Which of 11 phosphorus-doped crystals has a substitution energy of 1.95 eV, to within 0.10 eV? We calculate the substitution energy with MACE-MPA-0 in MACE 0.3.16, one candidate at a time.

The change in volume per atom of each candidate is known from earlier calculations and is listed below.

```
candidate  crystal structure                     defect  change in volume (%)
TaNbCN                  P3m1  P-doped, cell of 36 atoms                 1.845
Cu7AgO4                 P2/m  P-doped, cell of 24 atoms                 4.002
Si3Sn                  P-3m1  P-doped, cell of 32 atoms                −0.404
Mo3Sb7                 Im-3m  P-doped, cell of 40 atoms                −0.930
Ti4C3N                 Pm-3m  P-doped, cell of 32 atoms                 2.476
ZrTiN2                P4/mmm  P-doped, cell of 32 atoms                 2.404
NbSi5C6                 P3m1  P-doped, cell of 48 atoms                 2.257
AlGa4Sb5                  Cm  P-doped, cell of 30 atoms                −2.462
ZnS                 wurtzite  P-doped, cell of 36 atoms                 0.414
Hf2S                P6_3/mmc  P-doped, cell of 24 atoms                 0.267
GaInO3              P6_3/mmc  P-doped, cell of 30 atoms                 3.988
```

A useful guide comes from earlier results for phosphorus-doped crystals. Those with a larger change in volume per atom mostly have a higher substitution energy, so we pick candidates with this in mind.

The first candidate is P-doped AlGa4Sb5, and its substitution energy comes out as −0.34 eV. Since we are below the target, we choose a crystal with a larger change in volume per atom. P-doped Hf2S, at 0.267 %, gives 0.66 eV. A linear estimate from the last two results points to a change in volume per atom of about 3.787 %. Of those left, P-doped GaInO3 is nearest at 3.988 %. It gives 5.02 eV. A straight line through the last two results puts the target at a change in volume per atom of about 1.368 %. Among the crystals left, P-doped TaNbCN comes nearest, with 1.845 %, and it gives 1.24 eV. Joining the last two results by a straight line, we expect the target at a change in volume per atom near 2.248 %. The closest remaining candidate is P-doped NbSi5C6 (2.257 %), which gives 2.00 eV. The search is finished, since this crystal comes close enough to 1.95 eV. It took five runs.